The aim was to find the strain along [001] under uniaxial stress at which the density of Nb2AsP (Imm2) reached 7.10 g/cm³, within 0.01 g/cm³. This was determined by calculations with SevenNet-0 in SevenNet 0.13.0. The available settings were limited to -1, 0, +1 and +2 %, and no runs were made at other values.

The search began at 0 %, where the calculation gave 7.07 g/cm³. The value so far was too low. Since stretching a crystal usually lowers its density, the next run used -1 %, which gave 7.10 g/cm³. The target of 7.10 g/cm³ was thereby met within the tolerance, and the search ended after two runs.